We have 11 crystals of space group P3m1. We want one with a volume per atom of 27.994 Å³, give or take 0.700 Å³. Each candidate is calculated in turn, using r2SCAN in GPAW. Below is the known mean atomic mass of each candidate.

```
candidate	mean atomic mass (u)
HgPbTe2	165.75
MgCd2O3	49.52
In2AsP	83.88
Al3SbP2	44.11
Ga3SbP2	65.48
TaCrWN3	76.47
WMo7N8	60.47
HgSnS2	95.86
In3SbP2	88.03
Si2GePbO8	38.67
InCuSe2	84.08
```

In earlier results for crystals of space group P3m1, mean atomic mass and volume per atom mostly rise together. So we pick candidates by their mean atomic mass.

First up: HgPbTe2. We get a volume per atom of 41.097 Å³. Too high, so the next pick has a lower mean atomic mass. That is HgSnS2, at 95.86 u, and it comes out at 27.845 Å³. So this is the crystal that matches the target of 27.994 Å³. The search ends.